Which pressure yields a minimum direct gap of 5.51 eV (within 0.01 eV) for Be2C (antifluorite)? We answer with G0W0@PBE calculations in VASP. All structures were relaxed with PBEsol before these calculations. Only 0, 5, 10, 15 and 20 GPa are available as settings for the runs.

We start at 0 GPa and obtain 5.30 eV. The run at the extreme setting returns a value below the target. This leaves settings on one side only, and the next candidate there is 5 GPa. It yields 5.36 eV. Still short of the target, we step further to 15 GPa, which returns 5.47 eV. A linear estimate puts the target at about 18.6 GPa. The closest available setting is 20 GPa, which yields 5.51 eV. With this run the target 5.51 eV is met within the tolerance. The search is complete after four runs.